## Which thickness of a film with (001) faces gives AlAs (Pa-3) the wanted band gap

The question is at which thickness of a film with (001) faces the band gap of AlAs (Pa-3) reaches 1.749 eV, within 0.040 eV. I answered it with HSE06@PBE calculations in GPAW. Before these calculations, the structures had been relaxed with r2SCAN. Runs are restricted to the following settings: 3.5, 7, 10.4 and 13.9 Å.

I started at 7 Å, which gives 2.373 eV.

Too high, and one result says nothing about the direction. The next run, at 13.9 Å, gives 1.734 eV.

That result is within the tolerance of the target, which ends the search.